The strain along [100] under uniaxial stress at which W4Te7Se (Pm) reaches a target minimum direct gap

For W4Te7Se (Pm), we search for the strain along [100] under uniaxial stress at which the minimum direct gap equals 1.171 eV within 0.006 eV. All runs use HSE06@PBE in GPAW. We take the crystal structures from an earlier relaxation with r2SCAN+rVV10. The set of possible settings consists of 0, +0.8, +1.6 and +2.4 % and nothing in between.

A first run at 0 % returns 1.202 eV.
We start at the end of the available settings, and the value comes out too high. The remaining settings all lie on one side, so we take +1.6 % next and find 1.155 eV.
Through the last two results, a straight line hits the target near +1.06 %. At +0.8 %, the nearest setting we can use, we get 1.186 eV.
The search ends without a match. Settings +0.8 % and +1.6 % lie next to each other and enclose the target 1.171 eV, yet both miss the tolerance. We report +0.8 % as the closest, at 1.186 eV, and estimate by linear interpolation that the target corresponds to about +1.19 %.